Which of the crystals that contain oxygen has the transverse speed of sound we are after?

Which of 13 crystals that contain oxygen has a transverse speed of sound of 3.30 km/s, to within 0.04 km/s? We calculate the transverse speed of sound for one candidate at a time, using MACE-MPA-0 in MACE. Earlier calculations give the volume per atom for every candidate, as shown here.

| candidate | structure | volume per atom (Å³) |
|---|---|---|
| GaInO3 | R32 | 11.550 |
| Zr3TiO8 | C222 | 14.191 |
| Ta2ZnO6 | P4_2/mnm | 11.888 |
| Mg2ZrHfO6 | R3 | 11.940 |
| TaNbAl2O8 | I-4m2 | 11.007 |
| Ca8Bi3SbO2 | Amm2 | 27.139 |
| NaSn2BiO6 | R3 | 13.406 |
| MgGa4CdO8 | F-43m | 11.347 |
| RbNiP3O9 | R3 | 15.655 |
| SrSc2B2O7 | R32 | 16.986 |
| Li2ZrSiO5 | P4/nmm | 11.251 |
| ZrGeO4 | C2/m | 13.464 |
| Mg2GeH2O5 | Imm2 | 12.808 |

A helpful pattern from earlier results on crystals that contain oxygen is that a larger volume per atom usually comes with a lower transverse speed of sound. We follow it when choosing.

We begin with TaNbAl2O8, which gives a transverse speed of sound of 3.37 km/s.

Too high. Following the rule of thumb, we move to a larger volume per atom and try GaInO3 (11.550 Å³), which gives 3.28 km/s.

This is within the tolerance, so this crystal is the one we were looking for.